At which biaxial strain in the (001) plane does the density of TaNbW2 (P2/m) reach 15.87 g/cm³, within 0.01 g/cm³? Calculations with PBE in VASP 6.6.1 answer this. Runs can only be done at -2.4, -1.6, -0.8 and 0 %. Nothing in between is available.

Starting at 0 %, the calculation returns 15.68 g/cm³. So far the result is too low. It is known that stretching a crystal usually lowers its density. This points to -1.6 % as the next setting, and it gives 15.87 g/cm³. The target of 15.87 g/cm³ is met within the tolerance, and the search finishes after two runs.